## Using strain along [001] under uniaxial stress to steer MnCoB2 (Pmn2_1) toward a chosen density

The aim is to find the strain along [001] under uniaxial stress at which MnCoB2 (Pmn2_1) has a density of 6.951 g/cm³, to within 0.005 g/cm³. The runs use CHGNet 0.3.0 in the chgnet package. The settings available for the runs are -2.4, -1.2, 0, +1.2 and +2.4 %, and no others.

First setting: 0 %. Result: 6.996 g/cm³. Because stretching a crystal usually lowers its density and the current value is too high, the next setting to try is +1.2 %. This yields 6.972 g/cm³. A straight line through the last two runs reaches the target at about +2.3 %. The nearest available setting is +2.4 %, which gives 6.950 g/cm³. The result matches the target within the tolerance, so we stop here.